Which of 11 crystals that contain calcium has a bulk modulus of 182 GPa, within 6 GPa? Candidates are calculated one after another with MACE-MPA-0, run in MACE.

The candidates and their formation energy, taken from earlier calculations:

| candidate | structure | formation energy (eV/atom) |
|---|---|---|
| CaSc2ZrO6 | P2_1/c | −3.355 |
| CaGeBP | P4/nmm | −0.320 |
| CaCd2C3N6 | C2/m | −0.342 |
| Ca2MgOsO6 | Fm-3m | −2.295 |
| Ca4SeCI2 | C2/m | −1.165 |
| CaCoNiAs2 | I-4m2 | −0.615 |
| CaLu2ZrCu4 | R-3m | −0.160 |
| CaTa3Pb2O9 | P4/mmm | −2.470 |
| SrCaPt6O8 | Pm-3 | −1.176 |
| CaLi2Si | Pm-3m | −0.094 |
| CaCdHg6S8 | P-42m | −0.411 |

The choice was guided by earlier results for crystals that contain calcium: where the formation energy is higher, the bulk modulus is mostly lower.

First candidate: CaCd2C3N6. Result: 81 GPa. The result is too low, so a crystal with a lower formation energy is taken next: CaTa3Pb2O9, with −2.470 eV/atom. It gives 180 GPa. The target of 182 GPa is met by this crystal. The search is complete after two runs.